Candidates are drawn from 11 crystals of space group I4/mmm that contain aluminium, and for each in turn the density is calculated with PET-OMat-S in UPET 0.3.1. The aim is a value of 6.6 g/cm³, within 0.2 g/cm³. Each candidate's mean atomic mass, known beforehand, is given in the table below.

```
candidate      mean atomic mass (u)
Al8CoNiPt2Ru4                    70
Al2FeNi5                         50
Cr2Al                            44
Al3Cu                            36
Al4Co2CuRu                       49
MnAlPd2                          74
Al3Au                            69
Al3Ag                            47
NbAl3                            43
Al3Co4                           45
Mn2Al                            46
```

In earlier results for crystals of space group I4/mmm that contain aluminium, those with a higher mean atomic mass have mostly shown a higher density. The search makes use of this.

1. Al3Au is taken first. Its density is 7.0 g/cm³.
2. The value lies above the target, so Al2FeNi5, whose mean atomic mass of 50 u is lower, is calculated next, giving 7.3 g/cm³.
3. Contrary to the rule of thumb, Al2FeNi5 lies further from the target, which shows that the mean atomic mass is not all that counts. With the result above the target, Cr2Al follows, having a mean atomic mass of 44 u, which is lower. Its result is 5.6 g/cm³.
4. The result falls short of the target. The next candidate is therefore Al4Co2CuRu, whose mean atomic mass is higher at 49 u, and it yields 6.5 g/cm³.

As the value meets the target of 6.6 g/cm³ within the tolerance, the search ends with this crystal.